### RhO2 (rutile): locating a target mean nearest-neighbour distance as a function of pressure

For RhO2 (rutile), the pressure yielding a mean nearest-neighbour distance of 1.9309 Å to within 0.0008 Å is sought. PBEsol calculations with the unnamed code are used for this purpose. Calculations were restricted to 0, 1.5, 3 and 6 GPa.

The first run, at 6 GPa, gives 1.9227 Å. The current value was too low. Given that pressure usually brings the atoms closer together, a run at 1.5 GPa was carried out, and 1.9348 Å was found. A linear estimate from the last two runs places the target near 3.0 GPa, so the closest available setting, 3 GPa, is used next and yields 1.9306 Å. With this value, the target of 1.9309 Å is reached within the tolerance after three runs, and the search was stopped.

The runs are summarized below in chronological order.

```
pressure (GPa),mean nearest-neighbour distance (Å)
6,1.9227
1.5,1.9348
3,1.9306
```